Here is our question. Which of 8 crystals of space group P4_2/nmc has a formation energy of −3.53 eV/atom, within 0.07 eV/atom? We calculate the formation energy for one candidate at a time, using PBE in VASP 6.6.1.

Here is a table of the volume per atom for all candidates. The values come from earlier calculations.

```
candidate  volume per atom (Å³)
TbFe4C4                    9.10
DyCo4B4                    9.69
Li6CdO4                   10.11
TbCo4B4                    9.73
HfO2                      11.22
HoFe4C4                    9.03
Li6CoO4                    9.10
LaFe4C4                    9.53
```

Earlier work on crystals of space group P4_2/nmc gives us a hint. If the volume per atom is larger, the formation energy is mostly lower. We follow this hint when choosing. We start with TbCo4B4. The calculation gives −0.50 eV/atom. The result is above what we want. We turn to HfO2, which has a larger volume per atom of 11.22 Å³. Its calculation gives −3.51 eV/atom. This crystal is the one we wanted. The search ends after two runs.